Using MACE 0.3.16 and MACE-MPA-0, the elastic constant C33 of 12 crystals that contain cadmium is calculated candidate by candidate until one reaches 99 GPa within 6 GPa.

Here are the candidates together with their formation energy, taken from earlier calculations.

```
candidate    structure  formation energy (eV/atom)
Mn3Al5CdCu3       P4mm                     −0.1845
CdPb2Te3         P-3m1                     −0.3906
Zn3CdO4            R3m                     −1.4292
ScCdSbS            R3m                     −0.5781
ZnCdSn2Sb4         I-4                     −0.0441
MgCdSi2P4          I-4                     −0.3334
CdAu2Pt2Ge       P-6m2                     −0.1173
CdSnSeS         P4/mmm                     −0.4229
CdCuC2O6           R-3                     −1.3300
Cd7Sb           P4/mmm                      0.0395
Sc3ZnGaCdO8        R3m                     −2.7033
Zn4CdTeS4          R3m                     −0.6675
```

Earlier results for crystals that contain cadmium show that those with a higher formation energy mostly have a lower elastic constant C33. This guides the choice of the next candidate.

1. A first calculation on Sc3ZnGaCdO8 returns 246 GPa.
2. Too high, then. Next is Zn4CdTeS4, whose formation energy of −0.6675 eV/atom is higher, and it yields 112 GPa.
3. By a straight line through the two latest results, the target lies near a formation energy of −0.4700 eV/atom. Trying CdSnSeS (−0.4229 eV/atom) gives 96 GPa.

That result matches the target of 99 GPa, and the search stops after three runs.